Finding the biaxial strain in the (001) plane that gives Co2PdPt (Pmmm) a target in-plane stress

For Co2PdPt (Pmmm), we search for the biaxial strain in the (001) plane that gives an in-plane stress of 2.4 GPa within 0.5 GPa, using EAM in LAMMPS 22 Jul 2025. Runs exist only at the following settings: -1.5, -0.75, +0.75 and +1.5 %.

The first run, at +1.5 %, gives 4.6 GPa.

Because the value is too high and more stretching needs more tensile stress, the search chooses +0.75 % next. That run returns 2.3 GPa.

This lies within the tolerance, so the search stops.

By interpolation, the value would be exactly 2.4 GPa at about +0.783 %.